At which biaxial strain in the (001) plane does MgF2 (rutile) reach a density of 2.98 g/cm³, within 0.01 g/cm³? This is answered with CHGNet 0.3.0 calculations in the chgnet package. Only the settings -1.6, -0.8, 0, +0.8 and +1.6 % are available for calculation.

Starting at 0 %, the result is 3.05 g/cm³. The search has so far given a value that is too high. We used the fact that stretching a crystal usually lowers its density to choose the next setting. That setting is +0.8 %. The result is 3.02 g/cm³. Drawing a straight line through the last two runs gives about +1.87 %. At +1.6 %, the nearest available setting, the result is 2.98 g/cm³. At +1.6 %, the result of 2.98 g/cm³ meets the target. This required three runs.